Which of 12 crystals of four elements has a formation energy of -2.568 eV/atom, within 0.100 eV/atom? The formation energy is calculated with SevenNet-l3i5 in SevenNet, one candidate at a time.

Known values of the mean nearest-neighbour distance, from previous calculations, for all candidates:

\begin{tabular}{lr}
\hline
candidate & mean nearest-neighbour distance (Å) \\
\hline
ZnCdNiSn (P3m1) & 2.5586 \\
GaPd3BiS2 (R-3m) & 2.5255 \\
Nb3VCN3 (P3m1) & 2.1914 \\
NdYTa2O8 (P2) & 2.0023 \\
ZrHfTaN3 (P3m1) & 2.2209 \\
HfTiNb2C4 (C2/m) & 2.2217 \\
LaNiBN (P4/nmm) & 1.8943 \\
Al4NiRh2Ir (Pmm2) & 2.5641 \\
Al2SiGeO7 (Cm) & 1.7123 \\
MgZnHg2Se4 (I-42m) & 2.5990 \\
In3AuP2Te2 (P-4m2) & 2.6659 \\
AlAgPtRu2 (I4mm) & 2.6564 \\
\hline
\end{tabular}

The choice of the next candidate follows a trend from earlier results for crystals of four elements: where the mean nearest-neighbour distance is larger, the formation energy is mostly higher as well.

Run 1: GaPd3BiS2, with a formation energy of -0.338 eV/atom.

Since the value is above the target, the search moves to a smaller mean nearest-neighbour distance. Al2SiGeO7, at 1.7123 Å, yields -2.529 eV/atom.

The search ends with this crystal.